For Fe3Pt (Cu3Au type), we look for the biaxial strain in the (001) plane that gives a density of 12.106 g/cm³ within 0.020 g/cm³. Each run is a calculation with PBEsol in GPAW. Calculations can be carried out only at the following settings: -2.4, -1.2, 0, +1.2 and +2.4 %.

A first calculation is made at +2.4 %. The result is 11.916 g/cm³. The value obtained so far is too low. Since stretching a crystal usually lowers its density, the next run uses +1.2 %, which gives 11.950 g/cm³. The last step went in the right direction but not far enough, so the next run is made further on, at 0 %. It gives 12.009 g/cm³. According to a straight line through the last two points, the target lies at roughly -2.0 %. At -2.4 %, the nearest available setting, the value is 12.146 g/cm³. From the last two runs, a linear estimate gives about -1.7 %. The next run is made at -1.2 %, the setting closest to it, with the result 12.069 g/cm³. The settings -2.4 % and -1.2 % are neighbours, and the target of 12.106 g/cm³ lies between their results, but neither result is within the tolerance. The closer of the two is -1.2 %, with 12.069 g/cm³. A straight line between the two results reaches the target at about -1.8 %.

The table below lists all runs described above, in the order in which they were carried out.

```
strain (%)  density (g/cm³)
2.4                  11.916
1.2                  11.950
0                    12.009
-2.4                 12.146
-1.2                 12.069
```